The question is at what biaxial strain in the (100) plane the volume per atom of K2Zn6O7 (P4_2/mnm) reaches 13.52 Å³, to within 0.02 Å³. It is answered by calculations with SevenNet-l3i5 in SevenNet 0.13.0. Worth bearing in mind that runs are limited to -1.5, -0.75, 0, +0.75 and +1.5 %.

The first run, at 0 %, gives 13.70 Å³. Because stretching a crystal usually gives it more volume, and the current value is too high, -0.75 % is the setting to try next. It gives 13.64 Å³. The last two runs, joined by a straight line, point to roughly -2.25 %. Running at -1.5 %, the nearest available, gives 13.53 Å³. That is near enough to 13.52 Å³. Search finished after three runs.